Among 9 crystals that contain selenium, one with a minimum direct gap of 0.173 eV is wanted. Results within 0.030 eV count as a match. The minimum direct gap comes from LDA calculations in FLEUR, done for one candidate after another. The crystal structures had been relaxed with r2SCAN+rVV10 before these calculations. The following table gives the mean atomic mass of each candidate, which is already known.

```
candidate  structure  mean atomic mass (u)
GeSn3Se4          Pm                    93
Ge4Se3S           Pm                    70
Pb4Te2SeS         Pm                   149
Bi2Te2Se        R-3m                   150
Ge2TeSe       Pmn2_1                    88
MoTeSe        P6_3mc                   101
Pb4Se3S       P4/mmm                   137
Pb2SeS          Amm2                   131
SnPbSe2         Amm2                   121
```

We use a trend to guide the search. For crystals that contain selenium, earlier results link a higher mean atomic mass to a smaller minimum direct gap in most cases.

For the first run, I chose Pb4Te2SeS. Its calculated minimum direct gap is 0.549 eV.

The last result is above the target. So I looked for a higher mean atomic mass. Bi2Te2Se has a mean atomic mass of 150 u and gives 0.185 eV.

The target of 0.173 eV is met within the tolerance. The search over crystals took two runs.